**Finding the strain along [001] under uniaxial stress that gives Ga2In4As3P3 (Cm) the transverse strain we want**

At what strain along [001] under uniaxial stress does the transverse strain of Ga2In4As3P3 (Cm) reach −0.3 %, to within 0.1 %? In this example we answer that question with PBEsol calculations in VASP 6.6.1. You cannot pick any setting you like, though. A run can be carried out at -2, -1, +1 and +2 % only.

At −1 %, the first run comes out at 0.4 %. So far the value is too high. Since a crystal that is stretched in one direction usually shrinks across it, the next setting to try is +2 %, which gives −0.7 %. Using a linear estimate based on the last two runs, the target should lie at about +0.9 %. We try +1 %, the nearest available setting, which gives −0.3 %. The result is close enough to the target value of −0.3 %, so no further runs are needed.